# HfTi2CN2 (P3m1): finding the biaxial strain in the (0001) plane that gives the wanted volume per atom

The task: find the biaxial strain in the (0001) plane at which HfTi2CN2 (P3m1) has a volume per atom of 10.61 Å³, within 0.03 Å³. We use PBEsol in CP2K for each run. Keep the available settings in mind. They are -1.2, 0, +1.2 and +2.4 %, and nothing in between.

First run: at 0 %, we get 10.30 Å³.
The last value was too low. Since stretching a crystal usually gives it more volume, the right move is toward +2.4 %. The result there is 10.63 Å³.
This is close enough to the target of 10.61 Å³, and we stop after two runs.